One at a time, candidates from 14 films that contain aluminium are calculated with r2SCAN in VASP until one shows a minimum direct gap of 1.293 eV, within 0.080 eV. From earlier calculations, the mean nearest-neighbour distances of the candidates are as follows.

```
candidate           crystal structure    film  mean nearest-neighbour distance (Å)
AlIn2P3(010)                       Cc   7.0 Å                                2.397
AlGa2As3(11-20)                  P3m1   4.0 Å                                2.388
Al2InPN2(11-20)                  P3m1   3.5 Å                                1.915
Al3As2P(100)                    I-4m2  10.0 Å                                2.391
Al3Ga2Sb5(11-20)                  R3m   6.5 Å                                2.659
AlGa4Sb5(100)                    Imm2   6.6 Å                                2.653
AlInO3(11-20)                     R3m   8.1 Å                                1.886
Al3Ga3Sb2As3P(010)                 Cm  12.3 Å                                2.445
AlGa4As5(11-20)                   R3m   8.1 Å                                2.433
AlBSbN(11-20)                    P3m1   6.8 Å                                1.775
AlGa2Sb2As(11-20)                P3m1   8.5 Å                                2.545
Sc2AlN3(001)                   I4/mmm   6.5 Å                                2.047
AlN(001)                    rock salt   4.0 Å                                2.019
Al2InN3(110)                   Cmc2_1  14.7 Å                                1.908
```

For films that contain aluminium, previous results indicate that the minimum direct gap is mostly smaller where the mean nearest-neighbour distance is larger. The search uses this to select candidates. The calculation for the first candidate, AlIn2P3(010), yields 1.882 eV. Too high a result calls for a larger mean nearest-neighbour distance. The choice falls on AlGa4Sb5(100), whose mean nearest-neighbour distance is 2.653 Å, and it gives 0.462 eV. A straight line through the last two results puts the target at a mean nearest-neighbour distance of about 2.503 Å. Among the crystals left, AlGa2Sb2As(11-20) comes nearest, with 2.545 Å, and it gives 1.245 eV. It is thus the crystal that was looked for.